The runs below seek the share of Al replaced by In at which AlN (zinc blende) has a longitudinal speed of sound of 7.2 km/s, within 0.3 km/s. All of them were carried out with r2SCAN in the unnamed code. Calculations in this data set can be run only at 0, 25, 50, 75 and 100 %, and no intermediate settings are available.

The first run, at 75 %, gives 6.3 km/s. The value is below the target. Since one run alone does not tell in which direction to go, a second one follows at 100 %, giving 5.6 km/s.

According to a linear estimate based on the last two runs, the target is reached at about 43 %. The nearest available setting is 50 %, where the result is 7.2 km/s. As this lies within the tolerance of the target, the search ended at this point.